Finding the right biaxial strain in the (001) plane for the volume per atom of AlGa2As3 (I-4m2)

Our aim was to tune the biaxial strain in the (001) plane until the volume per atom of AlGa2As3 (I-4m2) came within 0.050 Å³ of 22.706 Å³. All runs were done in tblite 0.8.0 with GFN1-xTB. Only the settings -2.4, -1.2, 0, +1.2 and +2.4 % were possible for the runs.

The first run, at 0 %, gives 23.219 Å³. Since stretching a crystal usually gives it more volume and our value was too high, it made sense to try -1.2 % next. That run gave 22.965 Å³. A straight line through the last two runs reaches the target at about -2.4 %. The nearest setting we can use is -2.4 %, and it gives 22.691 Å³. This is close enough to 22.706 Å³, and we are done after three runs.